# Picking a crystal by band gap from among crystals of four elements

Which of these 16 crystals of four elements has a band gap of 1.479 eV? We accept anything within 0.200 eV and check candidates one by one with PBE0@PBE calculations in GPAW. We took the structures as relaxed with PBEsol and did not relax them again.

To guide the choice we have the mean atomic mass for all candidates, as listed here.

<table>
<tr><th>candidate</th><th>structure</th><th>mean atomic mass (u)</th></tr>
<tr><td>Li3Al2GaO6</td><td>C2/m</td><td>20.0</td></tr>
<tr><td>NbGaPb2O6</td><td>P4/mmm</td><td>67.3</td></tr>
<tr><td>TaNbBi2O8</td><td>Pm</td><td>68.3</td></tr>
<tr><td>LuAlGa2O6</td><td>R3</td><td>43.7</td></tr>
<tr><td>In2GeSnO6</td><td>R3</td><td>51.7</td></tr>
<tr><td>Li4SiCS6</td><td>C2</td><td>21.7</td></tr>
<tr><td>ZnAg2GeS4</td><td>I-4</td><td>60.2</td></tr>
<tr><td>Ca4BrClF6</td><td>Pm</td><td>32.5</td></tr>
<tr><td>Mg2GeSnO6</td><td>Pm</td><td>33.6</td></tr>
<tr><td>Nb2ZnCdS7</td><td>C2</td><td>53.5</td></tr>
<tr><td>Mg2CdC3N6</td><td>C2/m</td><td>23.4</td></tr>
<tr><td>Al2GaInS6</td><td>Pm</td><td>43.1</td></tr>
<tr><td>SrCa3Al6O13</td><td>R3m</td><td>25.1</td></tr>
<tr><td>Al2GaSb2As</td><td>Cm</td><td>73.7</td></tr>
<tr><td>LaIn2SbO6</td><td>P-3m1</td><td>58.6</td></tr>
<tr><td>Hf2SiGeO8</td><td>I-4m2</td><td>48.8</td></tr>
</table>

To choose the next candidate, we lean on earlier results for crystals of four elements, which show that those with a higher mean atomic mass mostly have a smaller band gap.

First up is NbGaPb2O6, with a band gap of 3.352 eV. The result exceeds the target, so a higher mean atomic mass is needed. Al2GaSb2As has 73.7 u and gives 1.542 eV. This is the crystal we were looking for, so the search ends here.